Matching a wanted refractive index among crystals of four elements

Our goal is a crystal with a refractive index of 2.29, within 0.03, among 11 crystals of four elements. With PBEsol in VASP 6.6.1, we calculate one candidate at a time until we find one.

The following table shows the minimum direct gap for each candidate, as obtained in earlier calculations.

```
candidate           minimum direct gap (eV)
NaLiAl2O4 (C222_1)                      4.1
BaHf2SnO6 (Pmm2)                        3.2
CsRbAg4I6 (Amm2)                        2.2
LuYAl2O6 (R3)                           4.2
BeAl2SiN4 (I-42m)                       3.3
KTi2BiO6 (I-42m)                        2.1
CsKNb2O6 (P4/mmm)                       1.5
MgSc4CdO8 (F-43m)                       3.5
Cs2TaNbO6 (Fm-3m)                       1.5
HfTiPb2O6 (Pmm2)                        2.3
TiGe2SnO8 (Cmmm)                        1.9
```

For crystals of four elements, earlier results suggest that a larger minimum direct gap mostly goes with a lower refractive index. This trend helps us decide which candidate to try next. Our first choice is Cs2TaNbO6. Its refractive index is 2.65. Because the value is above the target, we look for a larger minimum direct gap and take CsRbAg4I6 (2.2 eV). Its result is 2.08. A straight line through the last two results puts the target at a minimum direct gap of about 1.9 eV. Of the candidates left, TiGe2SnO8 is closest, at 1.9 eV. It gives 2.28. With this result the search is over, because this crystal is the one being sought.